## Finding the biaxial strain in its plane that gives MoO2 (single layer) a target minimum direct gap

The task is to find the biaxial strain in its plane at which MoO2 (single layer) has a minimum direct gap of 1.675 eV, to within 0.010 eV. The calculations use PBEsol in the unnamed plane-wave code. Only 0, +1, +2 and +4 % can be chosen as settings for a run.

The first run, at +1 %, gives 1.744 eV. Since the result is too high and one run gives no direction, we add a run at +2 %. It gives 1.678 eV. Since this lies within the tolerance, we stop here.